For NdGa (Cmcm), the biaxial strain in the (010) plane is varied until the density is 6.626 g/cm³ within 0.010 g/cm³. Each run is a PET-OMat-S calculation in UPET. Calculations are available at -2, -1, 0, +1 and +2 % and at no other settings.

Starting at 0 %: 6.695 g/cm³. Current result too high, and stretching a crystal usually lowers its density, so the search moves to +2 %. Result: 6.569 g/cm³. The last two runs give a linear estimate of about +1.1 %. Nearest available: +1 %, with 6.633 g/cm³. This is within the tolerance, so the search ends.

Full run list, in order:

```json
[
  {"strain (%)": 0, "density (g/cm³)": 6.695},
  {"strain (%)": 2, "density (g/cm³)": 6.569},
  {"strain (%)": 1, "density (g/cm³)": 6.633}
]
```